Among 9 crystals of space group Pm, I looked for one with an effective hole mass of 1.79 mₑ to within 0.06 mₑ. The calculations were done with rVV10 in VASP 6.6.1, one candidate at a time.

From earlier calculations, the minimum direct gap of each candidate is already known. Here they are:

| candidate | minimum direct gap (eV) |
|---|---|
| Ge2Pb2TeSe2S | 0.5 |
| Ge7SnSe7S | 0.8 |
| Cr3WO12 | 1.3 |
| WMo3Se12 | 0.3 |
| MgGeSn2O4 | 1.9 |
| Pt2Sn2Se5S3 | 0.9 |
| Ge4TeSe2S | 0.7 |
| Ge4Sn4TeSe7 | 0.7 |
| Bi4Se3S3 | 1.1 |

Earlier results for crystals of space group Pm show that those with a larger minimum direct gap mostly have a larger effective hole mass, so I used that to guide the choice.

I started with Pt2Sn2Se5S3, which gave 0.37 mₑ. The value is too low, so the next choice was Cr3WO12, whose minimum direct gap is larger at 1.3 eV. It came out at 2.28 mₑ. The linear estimate from the last two results is a minimum direct gap of about 1.2 eV. The remaining candidate nearest to that is Bi4Se3S3, at 1.1 eV, and it gave 0.77 mₑ. The short version is that the search found nothing. Its guiding rule and the values we have so far point to a minimum direct gap between 1.1 eV and 1.3 eV for the crystal we are after. Among the candidates still untried, none has a value in that interval. Of everything we computed, Cr3WO12 was nearest, at 2.28 mₑ.